Question: at which biaxial strain in the (001) plane does Si2GeSnO8 (P1) reach a volume per atom of 16.622 Å³, to within 0.040 Å³? The answer comes from rigid-ion Morse calculations run in LAMMPS 22 Jul 2025. We only have calculations at -0.5, 0, +0.5 and +1 %, so those are the settings to choose from.

The first run, at −0.5 %, gives 16.377 Å³. So far the result is too low. We know that stretching a crystal usually gives it more volume, so the search moves to 0 %. That run gives 16.611 Å³. It is within the tolerance, so the search is done after two runs.